# Matching a required band gap on the k-point mesh within a set of crystals of space group P321

I ask which of 12 crystals of space group P321 has a band gap on the k-point mesh of 3.8 eV, within 0.1 eV, and calculate the band gap on the k-point mesh one candidate at a time with PBE+U in VASP. Gaps under 0.1 eV are given as zero.

Earlier calculations give the formation energy for each candidate, as summarised below.

\begin{tabular}{lr}
\hline
candidate & formation energy (eV/atom) \\
\hline
La3HfFe5O14 & -2.72 \\
LiMnInF6 & -2.96 \\
Fe2SeO6 & -1.41 \\
La3HfMn5O14 & -2.76 \\
LiMnAlF6 & -3.45 \\
NaCdFeF6 & -2.72 \\
Mn3Al2Ge4O14 & -2.30 \\
GaCoAgF6 & -2.32 \\
Mn2Ge4Pb3O14 & -1.87 \\
NbCrSbO6 & -2.33 \\
LiMnGaF6 & -3.04 \\
LiGaFeF6 & -2.90 \\
\hline
\end{tabular}

Earlier results for crystals of space group P321 show that those with a higher formation energy mostly have a smaller band gap on the k-point mesh. I use this trend to guide the choice of the next candidate.

I start with La3HfFe5O14, whose band gap on the k-point mesh comes out as 2.9 eV. The value lies below the target, so I select LiMnGaF6, with a lower formation energy of -3.04 eV/atom. I find 3.7 eV. This crystal matches the target of 3.8 eV within the tolerance, so it is the one I was looking for. The search took two runs.